This entry determines, by calculations with PBE in the unnamed plane-wave code, the strain along [100] under uniaxial stress that brings the mean nearest-neighbour distance of Co2NiSi6 (I4/mmm) to 2.3153 Å within 0.0005 Å. Runs can be performed only at -2, -1, 0, +1 and +2 %.

A first run at 0 % gives 2.3138 Å. The search has so far produced a value that is too low. Because stretching a crystal usually moves its atoms apart, it proceeds to +1 %, where the result is 2.3151 Å. That result lies within the tolerance, and the search is complete.